Our goal is a formation energy of -0.8212 eV/atom, within 0.0900 eV/atom, among 13 crystals of three elements. We compute the formation energy of one candidate after another with SevenNet-l3i5 in SevenNet. The next table collects the mean nearest-neighbour distance for each candidate, as found in earlier calculations.

| candidate | structure | mean nearest-neighbour distance (Å) |
|---|---|---|
| ZrSnO3 | P4mm | 2.1223 |
| Mn2SiGe | P2_1 | 2.3438 |
| NaBO2 | P2_1/c | 1.5965 |
| MgZn3O4 | R-3m | 2.1513 |
| HfTiBr6 | Fm-3m | 2.6226 |
| Zn3CdO4 | Pm-3m | 2.2392 |
| ZrGeO4 | Pmn2_1 | 1.9694 |
| YNbO4 | P-4m2 | 2.1281 |
| LaIrGe | I4_1md | 2.6294 |
| CoPdGe2 | P2_1 | 2.3983 |
| TiAlCo2 | P4/mmm | 2.5273 |
| Ge2SnPb | Pmn2_1 | 2.6916 |
| MgZn7S8 | Pm | 2.3652 |

Earlier results for crystals of three elements show that those with a larger mean nearest-neighbour distance mostly have a higher formation energy. We use this to guide the choice. First we calculate NaBO2, which gives a formation energy of -2.2462 eV/atom. We need a higher value, so we choose ZrSnO3, with a larger mean nearest-neighbour distance of 2.1223 Å. Its result is -2.3611 eV/atom. ZrSnO3 goes the wrong way. The rule of thumb fails here, and other factors besides the mean nearest-neighbour distance matter. Since the value lies below the target, we move to a larger mean nearest-neighbour distance and take HfTiBr6, at 2.6226 Å. It yields -1.2566 eV/atom. The result falls short, so we pick Ge2SnPb, whose mean nearest-neighbour distance is larger at 2.6916 Å. We obtain 0.1072 eV/atom. The last two results, on a straight line, place the target at a mean nearest-neighbour distance near 2.6446 Å. LaIrGe lies closest with 2.6294 Å and gives -0.8682 eV/atom. That value matches the target, -0.8212 eV/atom, and the search ends after five runs.